The target is a strain normal to the plane of -1.4 % for Ba2LaSbO6 (R-3), within 0.2 %. The corresponding biaxial strain in the (0001) plane is located by a sequence of PET-OMat-S calculations in UPET. The set of settings at which runs are possible is limited to -2, -1, +1 and +2 %.

The initial run is made at -2 % and yields 2.4 %. The current value is too high. It is known that a crystal that is stretched in a plane usually gets thinner across it. The search therefore moves to +1 %, which yields -0.9 %. The last step was in the correct direction but too small. A further step to +2 % yields -1.7 %. No available setting meets the tolerance. The neighbouring settings +1 % and +2 % bracket the target of -1.4 %, and of these +2 % comes closest, with -1.7 %. Interpolating linearly between them gives an estimate of about +1.6 %.